It was to be found at which biaxial strain in the (001) plane the density of ZrTiTa2N4 (Pmm2) comes to 10.70 g/cm³, within 0.03 g/cm³. For this, calculations were run with PBEsol in VASP 6.6.1. The settings at which runs are possible are limited to -2, -1, 0, +1 and +2 %.

A first run was made at 0 % and gave 10.99 g/cm³.

It is known that stretching a crystal usually lowers its density. With the current value too high, the search was therefore moved to +2 %, where 10.69 g/cm³ was found.

The target of 10.70 g/cm³ is met within the tolerance, so no further runs were needed.